We calculate the product of resistivity and mean free path of 10 crystals of two elements one by one with PBEsol in VASP 6.6.1 until one reaches 6.60 ×10⁻¹⁶ Ω m² within 0.30 ×10⁻¹⁶ Ω m².

The candidates and their volumes per atom, known from earlier calculations, appear in the table.

| candidate | structure | volume per atom (Å³) |
|---|---|---|
| TiGe | rock salt | 16.89 |
| Ag2Bi | R-3m | 21.47 |
| InAg | P3m1 | 20.36 |
| Al3Ag | Cu3Au type | 16.41 |
| AlMo | Cmmm | 14.95 |
| NiCu2 | I4/mmm | 10.96 |
| Fe3Co | Pmm2 | 9.80 |
| TiS | P4/nmm | 14.78 |
| RuOs | WC type | 13.62 |
| Ta2Mo | Fmmm | 16.81 |

The choice follows a trend from earlier results for crystals of two elements: where the volume per atom is larger, the product of resistivity and mean free path is mostly larger.

First we calculate InAg and obtain 9.35 ×10⁻¹⁶ Ω m². The result is too high, so we move to a crystal with a smaller volume per atom: TiGe, with 16.89 Å³. It gives 31.92 ×10⁻¹⁶ Ω m². This time the rule of thumb fails: TiGe moves the result away from the target. We keep in mind that volume per atom is not all that counts and go on. To bring the value down, we take Fe3Co, a crystal with a smaller volume per atom of 9.80 Å³. The result is 4.53 ×10⁻¹⁶ Ω m². By linear estimate from the last two results, the target lies near a volume per atom of 10.34 Å³. The closest remaining candidate, NiCu2 at 10.96 Å³, gives 6.75 ×10⁻¹⁶ Ω m². This crystal meets the criterion, and the search closes.